Among 10 crystals of space group P-43m, we look for one with a band gap of 1.398 eV, within 0.200 eV. Each candidate is calculated in turn with mBJ in VASP. A relaxation with PBEsol preceded these calculations and fixed the structures.

Below, the mean atomic mass is listed for each candidate. These values are already known.

```
candidate	mean atomic mass (u)
In4SbP3	84.2
Mg3HgSe4	73.7
Al4AsN3	28.1
Mg3CdSe4	62.7
Na7LiO4	19.3
Mg3ZnSe4	56.8
AlB3N4	14.4
Ga3InAs4	78.0
Al3GaSb4	79.7
Hg4SeS3	122.2
```

Previous work on crystals of space group P-43m shows that their mean atomic masses and band gaps mostly move in opposite directions, which guides the selection.

First comes AlB3N4, whose band gap is 5.032 eV. The last value is too high. A higher mean atomic mass points to In4SbP3, at 84.2 u, which gives 0.808 eV. A straight line through the last two results puts the target at a mean atomic mass of about 74.5 u. Of the remaining candidates, Mg3HgSe4 comes nearest, with 73.7 u, and it gives 2.377 eV. Based on a straight line through the last two values, the target lies at a mean atomic mass of approximately 80.3 u. The closest candidate not yet calculated is Al3GaSb4, at 79.7 u, and its result is 1.079 eV. To raise the result, we choose Ga3InAs4, whose mean atomic mass of 78.0 u is lower. The calculation gives 1.142 eV. No crystal meeting the condition was found in five runs. Taken together with the guiding rule, the results narrow the wanted mean atomic mass to the interval between 73.7 u and 78.0 u. The untried candidates all lie outside it, so the search ends. The closest value obtained was 1.142 eV, for Ga3InAs4.